**The biaxial strain in the (111) plane needed for a target strain normal to the plane in Ge7C (P-43m)**

The question for this entry: at which biaxial strain in the (111) plane does the strain normal to the plane of Ge7C (P-43m) reach 0.36 %, within 0.06 %? We answer it with r2SCAN calculations in VASP. The setup allows runs at -1.6, -0.8, +0.8 and +1.6 % and at nothing in between.

Our first setting is -1.6 %. It gives 0.67 %.

The value so far is too high. Since a crystal that is stretched in a plane usually gets thinner across it, the next setting to try is +0.8 %, which gives -0.32 %.

Drawing a straight line through the last two points puts the target near -0.85 %. So we go to -0.8 %, which gives 0.33 %.

That is within the tolerance, so the search ends here.